The search covers 10 crystals that contain nitrogen. Target: a maximum zone-centre phonon frequency without LO shift of 998 cm⁻¹, tolerance 10 cm⁻¹. Each candidate is calculated separately with PET-OMAD-S in UPET.

Mean nearest-neighbour distance for each candidate, from earlier calculations:

| candidate | mean nearest-neighbour distance (Å) |
|---|---|
| Al2B2PN3 (Pmm2) | 1.743 |
| Si4GeCN8 (R3m) | 1.676 |
| Ge2SnN4 (R3m) | 1.982 |
| Y3Sn6N11 (P4bm) | 2.083 |
| Y6AlGaN8 (C2/m) | 2.312 |
| HfSiGeN4 (I2_12_12_1) | 1.809 |
| Ta3Nb5N8 (Pm) | 2.186 |
| YZrN2 (R-3m) | 2.314 |
| ZrHf3N4 (P-6m2) | 2.246 |
| Zr2Ti2C3N (R-3m) | 2.211 |

Earlier results for crystals that contain nitrogen show that a larger mean nearest-neighbour distance mostly goes with a lower maximum zone-centre phonon frequency without LO shift. This guides the choice among crystals that contain nitrogen.

HfSiGeN4 is calculated first. Its maximum zone-centre phonon frequency without LO shift is 857 cm⁻¹. The result is below the target, so the next candidate has a smaller mean nearest-neighbour distance: Si4GeCN8, at 1.676 Å. It gives 993 cm⁻¹. This is the crystal sought, and the search ends.